At which biaxial strain in the (001) plane does MgO (rock salt) attain a volume per atom of 9.177 Å³, within a tolerance of 0.030 Å³? Calculations with PBEsol in VASP are used to answer this. The set of admissible settings is restricted to -2.4, -1.2, 0, +1.2 and +2.4 %.

An initial calculation at +2.4 % yields 9.644 Å³.

The present value is too high. As stretching a crystal usually gives it more volume, the appropriate next setting is +1.2 %. The calculation at this setting gives 9.483 Å³.

A straight line through the last two runs reaches the target at about -1.1 %. The nearest available setting is -1.2 %, which gives 9.172 Å³.

The result matches the target within the tolerance, and the workflow stops after three runs.